## Determination of the share of In replaced by Ga that yields a prescribed density in InP (zinc blende)

The share of In replaced by Ga at which the density of InP (zinc blende) reaches 4.0 g/cm³, within 0.1 g/cm³, is sought here by calculations with PBE in VASP. The settings considered here are restricted to 0, 25, 50, 75 and 100 %.

The first run, at 75 %, yields 4.2 g/cm³. The result exceeds the target. A second run, at 100 %, is needed to establish the direction, and it gives 4.0 g/cm³. This lies within the tolerance, and the search was concluded after two runs.